Aim: find the biaxial strain in the (001) plane at which Ba2ZrPbO6 (P4/mmm) has a volume per atom of 15.36 Å³, within 0.04 Å³. The runs use PBEsol in the unnamed plane-wave code. The set-up allows -1.2, 0, +1.2 and +2.4 % only, so any answer has to come from one of these.

At 0 % the calculation returns 15.08 Å³. Current result too low. Physically, stretching a crystal usually gives it more volume. That points towards +2.4 %, which returns 15.62 Å³. On a straight line through the last two results, the target would lie at about +1.2 %. The nearest setting to hand is +1.2 %. It gives 15.34 Å³. That is near enough to 15.36 Å³. Search finished after three runs.